This search finds the biaxial strain in the (001) plane that brings the maximum atomic spin moment of MoCl3 (C2/m) to 1.188 μB, with a tolerance of 0.005 μB. All runs were done with rVV10 in the unnamed code. Only the settings -3.6, -2.4, -1.2 and 0 % can be used here, so any value in between has to be judged from these runs.

At 0 %, the result is 1.261 μB.

Starting from an extreme setting, the first result was too high. Settings on that side are exhausted by definition, so we move inward to -2.4 %. The result there is 1.190 μB.

That result is close enough to the target, and the search ends.